Among 11 crystals that contain vanadium, we look for one with a quasiparticle mass enhancement of 1.305, to within 0.020. Candidates are calculated one after another with PBEsol+DMFT in w2dynamics. The crystal structures had been relaxed with r2SCAN beforehand. DMFT describes the paramagnet at 600 K.

Previous calculations provide the maximum lasting d-shell moment of all candidates. They are collected in the following table.

<table>
<tr><th>candidate</th><th>max. lasting moment of a d shell (μB)</th></tr>
<tr><td>VPb2O4 (I4/mmm)</td><td>0.707</td></tr>
<tr><td>VIr3 (Cu3Au type)</td><td>0.141</td></tr>
<tr><td>Sr3Ca3V4O14 (Cmmm)</td><td>0.562</td></tr>
<tr><td>TaVSi2AsP (P4mm)</td><td>0.094</td></tr>
<tr><td>VB2 (P6/mmm)</td><td>0.130</td></tr>
<tr><td>VGe2 (P6_222)</td><td>0.301</td></tr>
<tr><td>VW2 (I4/mmm)</td><td>0.072</td></tr>
<tr><td>Ta2Nb2VN5 (P-6m2)</td><td>0.039</td></tr>
<tr><td>BaSr2V3O9 (P-3m1)</td><td>0.418</td></tr>
<tr><td>TiVCN (R3m)</td><td>0.188</td></tr>
<tr><td>Ta2V (I4/mmm)</td><td>0.456</td></tr>
</table>

Earlier results for crystals that contain vanadium show that those with a larger maximum lasting d-shell moment mostly have a larger quasiparticle mass enhancement. This guides the choice of the next candidate. We start with VB2. The result is 1.187. The value is below the target. The next candidate, TiVCN, has a larger maximum lasting d-shell moment of 0.188 μB and yields 1.254. Linear estimate: maximum lasting d-shell moment about 0.232 μB. Nearest remaining candidate: VGe2, 0.301 μB. Result: 1.301. The tolerance is met, and the search ends with this crystal.